Using PBE0@PBE in GPAW 26.7.0, we determine the biaxial strain in the (0001) plane at which ZnSiN2 (R3m) attains a minimum direct gap of 2.65 eV, to within 0.01 eV. All crystal structures are relaxed beforehand with PBE. We compute this quantity only at 0, +0.5, +1 and +1.5 %.

At 0 %, the calculation yields 2.75 eV. The search starts at one end of the range, where the value turns out too high. The remaining settings all lie on one side, and the run with +1 % returns 2.65 eV. This result lies within the tolerance, and the search ends.